# Locating a prescribed maximum zone-centre phonon frequency without LO shift within a set of crystals of three elements

Which of 11 crystals of three elements has a maximum zone-centre phonon frequency without LO shift of 1251.9 cm⁻¹, within 40.0 cm⁻¹? Calculations with rev-vdW-DF2 in Quantum ESPRESSO are run for one candidate at a time. The candidates and their known mean atomic masses are listed below.

```
candidate	structure	mean atomic mass (u)
MoTeSe	P-6m2	100.8
LiBiO2	P4mm	62.0
PbTiO3	P4mm	60.6
LiAsO2	P4mm	28.5
PbIBr	P3m1	138.0
BSbN2	P-3m1	40.1
BAsN2	R3m	28.4
LaTeCl	P6_3mc	100.7
B2PN	Amm2	16.7
B2SbN3	P6_3/mcm	30.9
Al2PN	Amm2	24.7
```

For crystals of three elements, the maximum zone-centre phonon frequency without LO shift has mostly decreased as the mean atomic mass increased in earlier results. The choice of the next candidate follows this pattern.

B2SbN3 is calculated first. The result is 1158.2 cm⁻¹. Too low a value calls for a lower mean atomic mass. The candidate Al2PN, with 24.7 u, is calculated next and gives 712.0 cm⁻¹. The rule of thumb fails for Al2PN, whose result lies further from the target. Other factors besides the mean atomic mass must play a role. The search proceeds. Since the result is too low, a candidate with a lower mean atomic mass is chosen. B2PN has a mean atomic mass of 16.7 u and gives 1237.4 cm⁻¹. This is the crystal that was looked for. No further candidate needs to be examined.